# Tuning the density of Ge2Sn4Te5Se (P3m1) through the biaxial strain in the (0001) plane

At which biaxial strain in the (0001) plane does the density of Ge2Sn4Te5Se (P3m1) reach 5.97 g/cm³, within 0.01 g/cm³? Calculations with SevenNet-0 in SevenNet are used to find out. Results can be obtained at -3, -1.5, 0, +1.5 and +3 %, but not at intermediate settings.

Run one is made at 0 % and gives 6.01 g/cm³. The value so far is too high. Since stretching a crystal usually lowers its density, the next setting is +3 %. It gives 5.90 g/cm³. A linear estimate from the last two results puts the target near +1.1 %. The closest setting available, +1.5 %, gives 5.94 g/cm³. The search ends without a match. Settings 0 % and +1.5 % are neighbours, and their results bracket the target of 5.97 g/cm³. Neither is within the tolerance. The nearest result is 5.94 g/cm³, from +1.5 %. Linear interpolation places the target at about +0.9 %.